I look for the biaxial strain in the (001) plane that gives Cs2BrCl (P4/mmm) a maximum zone-centre phonon frequency without LO shift of 115.11 cm⁻¹, within 0.50 cm⁻¹. Method: PBEsol, run in VASP. The available settings are 0, +1.2, +2.4 and +3.6 %, and nothing in between.

The first run, at 0 %, gives 121.99 cm⁻¹. I started at one end of the available settings and the value was too high. Every remaining setting lies on one side. With +1.2 % the value is 118.62 cm⁻¹. A straight line through the last two runs reaches the target at about +2.4 %. The nearest setting available is +2.4 %, which gives 115.28 cm⁻¹. This is close enough to 115.11 cm⁻¹. The search ends after three runs.